**Screening crystals with the rock-salt structure that contain carbon by elastic constant C11**

The question: which of 10 crystals with the rock-salt structure that contain carbon has an elastic constant C11 of 498 GPa, within 10 GPa? The elastic constant C11 is calculated with PET-OMAD-S in UPET 0.3.1, one candidate at a time. For each candidate, earlier calculations provide the mean nearest-neighbour distance. These values are collected below.

| candidate | mean nearest-neighbour distance (Å) |
|---|---|
| SnC | 2.3710 |
| GeC | 2.1695 |
| NbC | 2.2260 |
| SiC | 2.0184 |
| VC | 2.0583 |
| TaC | 2.2200 |
| InC | 2.3872 |
| ZrC | 2.3342 |
| HfC | 2.3051 |
| TiC | 2.1466 |

Earlier results on crystals with the rock-salt structure that contain carbon help here. Where the mean nearest-neighbour distance is larger, the elastic constant C11 is mostly lower. The next candidate is chosen on this basis.

We start with TaC. The result is 663 GPa. We are above the target. We pick a crystal with a larger mean nearest-neighbour distance. That is InC, with 2.3872 Å, and it gives 259 GPa. Drawing a straight line through the last two results gives about 2.2883 Å for the mean nearest-neighbour distance. Of those left, HfC (2.3051 Å) is nearest: 514 GPa. The linear estimate from the last two results is a mean nearest-neighbour distance of about 2.3103 Å. Among the remaining candidates, ZrC is nearest, with 2.3342 Å. The result is 493 GPa. The target was 498 GPa. This crystal meets it, so the search stops here.